Which of 10 crystals that contain indium has a bulk modulus of 44.8 GPa, within 5.0 GPa? The bulk modulus is calculated with PBEsol in VASP 6.6.1, one candidate at a time. Earlier calculations give the mean nearest-neighbour distance of each candidate, listed below.

| candidate | mean nearest-neighbour distance (Å) |
|---|---|
| YScIn2N4 (Pmmm) | 2.30 |
| AlIn2Sb3 (Imm2) | 2.72 |
| GaIn3N4 (P-4m2) | 2.09 |
| Al2GaInAs3P (Amm2) | 2.46 |
| YScGaInN4 (P2/m) | 2.21 |
| AlIn2AsN2 (I-4m2) | 2.15 |
| In4SbAsP2 (I-42m) | 2.61 |
| Al3InN4 (P-43m) | 1.94 |
| GaIn3As4 (Pmm2) | 2.55 |
| Al2InSbP2 (Cm) | 2.44 |

Earlier results for crystals that contain indium show that those with a larger mean nearest-neighbour distance mostly have a lower bulk modulus. This trend guides the choice of candidates, and it applies only to crystals that contain indium.

1. The search begins with In4SbAsP2, whose bulk modulus comes out at 56.4 GPa.
2. This is too high, so a crystal with a larger mean nearest-neighbour distance is next: AlIn2Sb3, with 2.72 Å. It gives 46.4 GPa.

This matches the target of 44.8 GPa within the tolerance, so the crystal is the one looked for.